### Tuning the lattice parameter a of SrMg (CsCl type) by varying the pressure

The task is to find the pressure at which SrMg (CsCl type) has a lattice parameter a of 4.173 Å, within 0.020 Å. The calculations are carried out with PET-MAD-S 1.6 in UPET. Calculations are possible at 0, 1, 2 and 4 GPa, but not at any setting in between.

The first run, at 0 GPa, gives 4.215 Å.
Our value is too high. It is known that pressure usually shortens the lattice parameters, so the search continues with 1 GPa. This gives 4.139 Å.
The target of 4.173 Å lies between the results for 0 GPa and 1 GPa, which are neighbouring settings, but neither result falls within the tolerance. The closer of the two is 1 GPa, with 4.139 Å. A straight line between the two results would reach the target at about 0.6 GPa.